Calculations with PBEsol, run in Elk, were used to find the biaxial strain in the (001) plane that brings the minimum direct gap of CsBr (rock salt) to 4.19 eV, allowing a deviation of 0.01 eV. The crystal structures used here had been relaxed beforehand with PBE. For this question the available runs cover -4.5, -3, -1.5 and 0 % only.

The opening run is made at 0 % and comes out at 4.16 eV. The opening run sat at the end of the available range and fell short of the target. Only one direction is left to try, so -1.5 % follows, with a result of 4.21 eV. No available setting reaches the target of 4.19 eV within the tolerance. It falls between the results of the neighbours -1.5 % and 0 %, of which -1.5 %, with 4.21 eV, is the closer. Joining the two results with a straight line puts the target at approximately -0.9 %.